This section searches 14 crystals of space group P4/mmm that contain oxygen for one with an elastic constant C44 of 64.32 GPa within 3.00 GPa. Each candidate's elastic constant C44 is calculated in turn with MACE-MPA-0, using MACE.

Earlier calculations give the following values of formation energy for the candidates.

```
candidate   formation energy (eV/atom)
Sr2SnPbO6                        -2.04
Li6IClO2                         -1.72
TaRuPb2O6                        -1.76
PrTiSO2                          -2.55
Ba2NbPbO6                        -2.44
Sr2HfTaO6                        -3.26
ZrGe2SnO6                        -1.63
BaSn2PbO6                        -1.92
NdTiSO2                          -2.55
LaYAl2O6                         -3.40
BaZr2PbO6                        -2.96
Sr2NbRuO6                        -2.48
Ba3ZrHf2O9                       -3.48
BaCaHf2O6                        -3.46
```

Earlier results for crystals of space group P4/mmm that contain oxygen show that those with a higher formation energy mostly have a lower elastic constant C44, and this guides the choice of candidates.

1. Starting with LaYAl2O6 gives an elastic constant C44 of 135.95 GPa.
2. Since the result is above the target, TaRuPb2O6 is chosen next for its higher formation energy of -1.76 eV/atom. Its result is 42.89 GPa.
3. Drawing a straight line through the two latest results gives a formation energy of about -2.14 eV/atom. Sr2SnPbO6, with -2.04 eV/atom, is the nearest of those remaining and gives 58.30 GPa.
4. This is too low, so a crystal with a lower formation energy comes next: Ba2NbPbO6, whose formation energy is -2.44 eV/atom. It gives 42.16 GPa.
5. With Ba2NbPbO6 the value drifted away from the target instead of approaching it. This indicates that the formation energy is not the whole story, and the search continues. With the value below the target, a candidate with a lower formation energy is needed, and BaZr2PbO6 (-2.96 eV/atom) gives 63.99 GPa.

This is the crystal that was sought, and the search ends here.